I want to know at which share of Ag replaced by Li the effective electron mass of AgCl (rock salt) comes to 0.290 mₑ, within 0.003 mₑ. To find out, I run r2SCAN+D3(BJ) calculations in VASP. For this question, I am limited to 0, 25, 50, 75 and 100 %.

I start with a run at 50 % and obtain 0.319 mₑ. Since the result lies above the target and one run says nothing about the direction, I add a run at 25 %, which gives 0.300 mₑ. Going in the same direction, I try 0 % next, since the last step did not go far enough. It gives 0.284 mₑ. I have to stop here without a setting that works. The target, 0.290 mₑ, falls between the results for 0 % and 25 %, and these are adjacent settings. The nearer result belongs to 0 % (0.284 mₑ). Linear interpolation gives about 9 % for the target.